Setting the biaxial strain in the (0001) plane to match a wanted density for CoNiSi4 (R-3m)

Goal of this workflow: a density of 4.77 g/cm³ (within 0.01 g/cm³) for CoNiSi4 (R-3m), reached by adjusting the biaxial strain in the (0001) plane. Each run is a vdW-DF-cx calculation in SIESTA 5.4.2. The settings available for a run are 0, +1, +2 and +3 %, and nothing in between.

At 0 %, the first calculation comes out at 4.91 g/cm³.

Running +2 % next gives 4.77 g/cm³. This setting was chosen because the value was too high and stretching a crystal usually lowers its density. This is within the tolerance of the target, so the search stops here.